## Finding a crystal with a given shear modulus among crystals of space group R-3m

The goal is a shear modulus of 31.12 GPa, within 3.00 GPa. The candidates are 10 crystals of space group R-3m. We compute them one by one using SevenNet-l3i5 in SevenNet. Here is the volume per atom of each candidate. We know these from earlier calculations.

| candidate | volume per atom (Å³) |
|---|---|
| Zr2Hf2TiO10 | 10.800 |
| FeNi2Pt | 12.501 |
| YAgO2 | 17.083 |
| CsBiF4 | 20.358 |
| Ba2SrZr2Nb2O12 | 14.936 |
| Pd3Bi2Se2 | 21.748 |
| AlAgTe2 | 25.328 |
| Rh3Ge2Se2 | 17.002 |
| CoPdSi2Ge2 | 15.406 |
| Nb3N2 | 12.695 |

Here is a rule of thumb for crystals of space group R-3m. When the volume per atom is larger, the shear modulus is mostly lower. Earlier results support this, and we use it to choose. We calculate Pd3Bi2Se2 first and get 19.65 GPa. We fell short. So we pick CsBiF4, which has a smaller volume per atom of 20.358 Å³. The result is 15.67 GPa. The rule of thumb fails for CsBiF4. Its result is further from the target. The volume per atom is only part of the picture. We fell short. So we pick YAgO2, which has a smaller volume per atom of 17.083 Å³. The result is 28.63 GPa. This is close enough to 31.12 GPa. So this crystal is the one we wanted.